The task is to find the biaxial strain in the (0001) plane at which LaYO3 (P3m1) has a minimum direct gap of 4.51 eV, to within 0.01 eV. The calculations use PBE in Quantum ESPRESSO. Only -1.2, 0, +1.2 and +2.4 % can be chosen as settings for a run.

We start at 0 % and obtain 4.46 eV.

The result falls short of the target. To see which way to go, we make a second run at -1.2 %, giving 4.51 eV.

This matches the target of 4.51 eV within the tolerance, so the search stops after two runs.